For LiTaO3 (R-3c), we seek the pressure at which the change in volume per atom equals -4.117 % within 0.300 %, using r2SCAN calculations in the unnamed plane-wave code. For reference, the available settings are 4, 8, 12 and 16 GPa, and no others.

A first run is made at 16 GPa. The result is -7.668 %. Since the first run already used the outermost setting and fell short, only one side of the range is left to try. With 12 GPa, the value comes out at -6.044 %. A linear estimate based on the two most recent runs points to about 7.3 GPa. Running at the nearest setting, 8 GPa, gives -4.256 %. With this, the target of -4.117 % is reached within the tolerance, and no further runs are needed.

For reference, the runs above are collected below in the order they were made.

```
pressure (GPa)  change in volume (%)
16                            -7.668
12                            -6.044
8                             -4.256
```